Target: a volume per atom of 11.8 Å³ for SiC (zinc blende), within 0.1 Å³, set by share of Si replaced by Ti. Runs use PBEsol in SIESTA. Calculations are available only at 0, 25, 50, 75 and 100 %.

First run: 25 %, with 11.1 Å³.
The value is too low. With only one run, the direction is unknown, so 50 % is tried next and gives 11.8 Å³.
The target 11.8 Å³ is met within the tolerance, which ends the search after two runs.